Among 10 crystals of three elements, we seek one with an elastic constant C44 of 163.86 GPa within 4.00 GPa. The calculations use PET-OMat-S as implemented in UPET 0.3.1, one candidate at a time. Earlier calculations give the volume per atom of each candidate, as listed below.

\begin{tabular}{lr}
\hline
candidate & volume per atom (Å³) \\
\hline
MgNbPt2 (P4/mmm) & 16.171 \\
Al4AsP3 (P6\_3mc) & 21.495 \\
CrCuS2 (R-3m) & 18.568 \\
LaNiAg (P-62m) & 21.055 \\
NiCuPt (P3m1) & 13.000 \\
Nb5C2N3 (R-3m) & 11.236 \\
Sc4Al3Ru (Im-3m) & 18.453 \\
Ga5InAs6 (P3m1) & 24.793 \\
GaNi5Hg4 (P4/m) & 15.064 \\
AgAu4Pd (P-6m2) & 17.753 \\
\hline
\end{tabular}

The choice of candidates follows a trend in earlier results for crystals of three elements. There, a larger volume per atom mostly comes with a lower elastic constant C44.

The search begins with AgAu4Pd. Its elastic constant C44 is 4.92 GPa. The value lies below the target, so we move to a smaller volume per atom. Nb5C2N3 has 11.236 Å³ and gives 162.85 GPa. It matches 163.86 GPa within the tolerance. The search ends after two runs.